PBEsol calculations in VASP, one candidate at a time, are used to find which of 15 crystals with the half-Heusler structure that contain germanium reaches a shear modulus of 60.3 GPa within 3.0 GPa. Earlier calculations give the formation energy of each candidate:

```
candidate  formation energy (eV/atom)
NiSiGe                        -0.3014
HfPtGe                        -1.0036
ZrPtGe                        -1.0352
BaMgGe                        -0.3556
InCuGe                         0.2276
ZrNiGe                        -0.8448
HfPdGe                        -0.7704
TiNiGe                        -0.7433
ZrPdGe                        -0.8248
BaSrGe                        -0.4849
TiPtGe                        -0.8967
TaIrGe                        -0.6015
NbRhGe                        -0.5895
CaMgGe                        -0.5125
ScAuGe                        -0.7495
```

Among crystals with the half-Heusler structure that contain germanium, a higher formation energy has mostly gone with a lower shear modulus in earlier results, and this guides the search.

First, ScAuGe is calculated: 44.8 GPa. This is too low, so a crystal with a lower formation energy follows: HfPtGe (-1.0036 eV/atom), giving 66.3 GPa. A linear estimate places the target near a formation energy of -0.9327 eV/atom. The closest remaining candidate, TiPtGe at -0.8967 eV/atom, yields 64.1 GPa. The result exceeds the target. Next is ZrNiGe, with a higher formation energy of -0.8448 eV/atom, which yields 86.3 GPa. Contrary to the rule of thumb, ZrNiGe moved the result away from the target. The formation energy alone does not decide, and the search goes on. To lower the result, the next candidate has a higher formation energy: HfPdGe at -0.7704 eV/atom, yielding 60.0 GPa. The search stops here: this is the crystal sought.